Search among crystals of space group P3m1 that contain carbon for a target elastic constant C33

The question is which of 10 crystals of space group P3m1 that contain carbon has an elastic constant C33 equal to 351.0 GPa to within 10.0 GPa. Candidates are calculated one after another with PET-MAD-S 1.6, using UPET 0.3.1.

The candidates and their formation energy, as obtained in earlier calculations:

| candidate | formation energy (eV/atom) |
|---|---|
| MoSi3C4 | -0.052 |
| TiSi2C3 | -0.264 |
| Ta2GeSnC2 | 0.296 |
| Ru2Mo2As3C | 0.114 |
| TaV2Si3C6 | -0.149 |
| Si3Sn4C | 0.663 |
| ZrSi2C3 | -0.114 |
| Si5Sn6C | 0.531 |
| ZrWC | -0.417 |
| HfSi2C3 | -0.180 |

The choice is guided by earlier results for crystals of space group P3m1 that contain carbon: in these, the elastic constant C33 is mostly lower where the formation energy is higher.

Starting with Ta2GeSnC2, the calculation yields an elastic constant C33 of 223.8 GPa.

Since the value falls short of the target, the search moves to a lower formation energy. ZrSi2C3, at -0.114 eV/atom, gives 388.7 GPa.

The two most recent results, on a straight line, reach the target at a formation energy of approximately -0.020 eV/atom. Calculated next: MoSi3C4 (-0.052 eV/atom), with 449.5 GPa.

For MoSi3C4, the deviation from the target increased, against the expected tendency. This shows that formation energy is not the only factor. The search proceeds. Since the value exceeds the target, the search moves to a higher formation energy. Ru2Mo2As3C, at 0.114 eV/atom, gives 349.1 GPa.

The search is complete: the crystal sought has been identified after four runs.